Searching crystals that contain cadmium for a chosen minimum direct gap

Among 12 crystals that contain cadmium, one was sought with a minimum direct gap of 0.812 eV, within 0.100 eV. The GLLB-SC calculations, run in GPAW, took one candidate at a time. Before these calculations, the crystal structures had been relaxed with PBEsol.

The known mean atomic mass of the candidates is shown in the following table.

| candidate | structure | mean atomic mass (u) |
|---|---|---|
| Cd3HgTe4 | Cm | 131 |
| CdPtF6 | R-3m | 53 |
| MgCd2HgTe4 | Cm | 120 |
| ZnCd2SeS2 | P3m1 | 72 |
| Mg2ZnCdO4 | Pm | 36 |
| Mg2ZnCdS4 | Pm | 44 |
| AlInCdTe4 | I-4 | 109 |
| ZnCdSnO4 | Imma | 51 |
| Mg2Cd4Te5Se | Pmm2 | 101 |
| Cd2HgS3 | P3m1 | 87 |
| CdPbSe2 | P3m1 | 119 |
| Cd6SeS5 | Cm | 76 |

For crystals that contain cadmium, earlier results suggested that a higher mean atomic mass usually meant a smaller minimum direct gap, so the search followed that lead.

First came Mg2ZnCdS4, and its minimum direct gap turned out to be 3.794 eV.

Too high, and the search moved to a higher mean atomic mass, choosing Cd3HgTe4 (131 u), which gave 0.811 eV.

This was the crystal in question, since its value lay within the tolerance of the target.